Using GPAW 26.7.0 with PBEsol, I looked for the share of As replaced by Al at which the lattice parameter c of TaNb2MoAs8 (Cm) came to 9.31 Å, allowing a deviation of 0.01 Å. The calculations could only be run at 0, 4.17, 6.25 and 12.5 %.

Starting at 0 %, I got 9.27 Å.

The result from the first run, made at an end setting, was too low. Because no setting existed past that end, the search could only continue in one direction, and 4.17 % gave 9.31 Å.

That matched the target of 9.31 Å within the tolerance, so I stopped.